This section identifies which of 12 crystals of three elements reaches a minimum direct gap of 3.63 eV to within 0.20 eV. Each candidate is calculated in turn with LDA in Quantum ESPRESSO 7.5. The geometries entering these calculations had been relaxed with r2SCAN.

Below, each candidate is listed with its known mean atomic mass.

```
candidate  structure  mean atomic mass (u)
NaGeI3           R3m                 95.26
VCu3O4         I-42m                 38.20
Si3GeO8           C2                 23.74
B3SbAs2         Imm2                 50.67
Ga3In2N5         R3m                 50.88
KClO3         P2_1/m                 24.51
KInF4          I-4m2                 38.32
Ag3AsO3          R3c                 63.79
ScNbO4          P2/c                 33.64
ZrTiO4          Pmmm                 33.85
ZnGeO3           R-3                 37.20
Al2SiO5         Cmcm                 20.26
```

Earlier results for crystals of three elements link a higher mean atomic mass to a smaller minimum direct gap in most cases, and the candidates are chosen accordingly. Ag3AsO3 is calculated first and gives a minimum direct gap of 2.02 eV. Since the result falls short of the target, the next candidate has a lower mean atomic mass. This is B3SbAs2 (50.67 u), which gives 1.36 eV. The value for B3SbAs2 lies further from the target than expected from the mean atomic mass. This shows that the mean atomic mass is not all that counts. The search proceeds. Being below the target, the result calls for a lower mean atomic mass. The next candidate, KClO3 at 24.51 u, gives 5.37 eV. From the last two results, a linear estimate suggests a mean atomic mass of about 35.86 u. Among the remaining crystals, ZnGeO3 (37.20 u) is closest, and its value is 2.59 eV. Linear estimation from the last two results points to a mean atomic mass of about 32.45 u. We take ScNbO4, whose mean atomic mass of 33.64 u is the closest available, and obtain 3.55 eV. This crystal is therefore the one sought, found after five runs.